Status of the search among crystals of two elements for a wanted mean nearest-neighbour distance

My aim is a crystal among 14 crystals of two elements with a mean nearest-neighbour distance of 2.055 Å, give or take 0.050 Å. I run PET-OMAD-S calculations in UPET 0.3.1 for one candidate after another.

The following table lists the known mean atomic mass for each candidate.

| candidate | structure | mean atomic mass (u) |
|---|---|---|
| LaAg | CsCl type | 123.39 |
| Ta3Pb | Pm-3n | 187.51 |
| Pt5Mo | P-62m | 178.56 |
| HfAl3 | I4/mmm | 64.86 |
| PdSe | zinc blende | 92.70 |
| IrPb | CsCl type | 199.71 |
| InS | Pnnm | 73.44 |
| BeH2 | rutile | 3.68 |
| HfO2 | Pbcn | 70.16 |
| Ti4O5 | I4/m | 30.16 |
| V2N3 | P-3m1 | 28.78 |
| Te5Se3 | Pm-3m | 109.36 |
| RuTe2 | Pnnm | 118.76 |
| MgPt2 | cubic Laves | 138.16 |

To choose the next candidate, I relied on earlier results for crystals of two elements: in these, a higher mean atomic mass mostly comes with a larger mean nearest-neighbour distance.

The first candidate is MgPt2, with a mean nearest-neighbour distance of 2.767 Å. Above target, so the next candidate is HfAl3, with a lower mean atomic mass of 64.86 u. It gives 2.769 Å. The result for HfAl3 moved away from the target, against the rule of thumb, so the mean atomic mass is not all that counts. I continue the search. Since the result is too high, I moved to BeH2, whose mean atomic mass is lower at 3.68 u. The result is 1.568 Å. A straight line through the last two results puts the target at a mean atomic mass of about 28.49 u. Of the remaining candidates, V2N3 comes nearest (28.78 u), and it gives 1.735 Å. The value is below the target. I therefore chose Ti4O5, with its higher mean atomic mass of 30.16 u, and got 2.018 Å. This is the crystal I was looking for, so the search ends after five runs.